### Search for a target minimum optical phonon frequency among crystals of space group C2/m

The minimum optical phonon frequency of 12 crystals of space group C2/m is calculated one candidate after another with PBE+D3(BJ) in GPAW, until one is within 1.00 cm⁻¹ of 57.94 cm⁻¹.

The table lists the mean atomic mass of the candidates, which is already available.

\begin{tabular}{lr}
\hline
candidate & mean atomic mass (u) \\
\hline
NbBiCl8 & 59 \\
AsPSe3 & 69 \\
SnSeS & 77 \\
NbBiI8 & 132 \\
CaCdI4 & 110 \\
MgCdCl4 & 46 \\
NbBiBr8 & 94 \\
CaCdCl4 & 49 \\
In2SeS & 85 \\
InSe & 97 \\
ZrHfSe4 & 98 \\
LiBiCl4 & 60 \\
\hline
\end{tabular}

The choice was guided by earlier results for crystals of space group C2/m, in which a higher mean atomic mass mostly comes with a lower minimum optical phonon frequency.

The first candidate is CaCdI4, with a minimum optical phonon frequency of 38.21 cm⁻¹.

The result is too low, so a crystal with a lower mean atomic mass is chosen next: AsPSe3, with 69 u. It gives 57.63 cm⁻¹.

The result matches the target of 57.94 cm⁻¹, so this is the crystal sought. The search took two runs.